The density of MgZnO2 (P-4m2) should reach 4.28 g/cm³, within 0.01 g/cm³. The biaxial strain in the (100) plane needed for this is found by rigid-ion Morse calculations in LAMMPS. The available settings are limited to -1.6, -0.8, 0, +0.8 and +1.6 %.

At +0.8 %, the first run yields 4.22 g/cm³.
As the value is too low and stretching a crystal usually lowers its density, the next run uses -0.8 %. The result is 4.28 g/cm³.
This lies within the tolerance, and the search is complete.